### Search for a target effective electron mass among crystals with the wurtzite structure

The aim is to find, among 13 crystals with the wurtzite structure, a crystal whose effective electron mass equals 0.59 mₑ to within 0.01 mₑ. Candidates are evaluated successively by GLLB-SC calculations with GPAW 26.7.0. The geometries used here were obtained from an earlier relaxation with PBEsol.

Earlier calculations provide the band gap for every candidate, as summarised in the following table.

```
candidate	band gap (eV)
AlP	3.29
BeO	11.29
BN	7.72
ZnSe	2.41
BP	1.55
ZnO	2.32
AlN	6.45
CdSe	1.52
CdS	2.49
MgS	6.30
ZnS	3.85
MgSe	5.00
MgTe	4.57
```

The choice of the next candidate is informed by earlier results for crystals with the wurtzite structure, in which the effective electron mass tends to be larger where the band gap is larger.

1. Calculation of the effective electron mass of AlN, the first candidate, gives 0.32 mₑ.
2. This result is too low, so a crystal with a larger band gap is chosen next: BeO, with a band gap of 11.29 eV. It gives 0.59 mₑ.

This identifies the crystal sought, and no further candidates need to be examined.